### Selecting a crystal from crystals that contain tin by its density of states near the Fermi level

Among 10 crystals that contain tin, I look for one whose density of states near the Fermi level is 0.527 states/eV per atom within 0.010 states/eV per atom. Each candidate gets its own SCAN calculation in GPAW 26.7.0.

For each candidate, the mean nearest-neighbour distance from earlier calculations is:

| candidate | structure | mean nearest-neighbour distance (Å) |
|---|---|---|
| MgSn | rock salt | 2.954 |
| SnAs | rock salt | 2.871 |
| Si3Ge4Sn | P3m1 | 2.426 |
| MgCuSn | half-Heusler | 2.661 |
| LiMgSn | half-Heusler | 2.761 |
| Cu2AuSn | F-43m | 2.732 |
| AlAu2Sn | P-6m2 | 2.702 |
| SnBi | rock salt | 3.140 |
| SnP | rock salt | 2.777 |
| SnSb | rock salt | 3.055 |

Among crystals that contain tin, a larger mean nearest-neighbour distance has mostly gone with a higher density of states near the Fermi level in earlier results, and this guides my choice.

I start with Cu2AuSn, which gives 0.214 states/eV per atom. Below the target. A crystal with a larger mean nearest-neighbour distance comes next, SnBi with 3.140 Å, giving 0.525 states/eV per atom. That matches the target of 0.527 states/eV per atom within the tolerance, and I stop after two runs.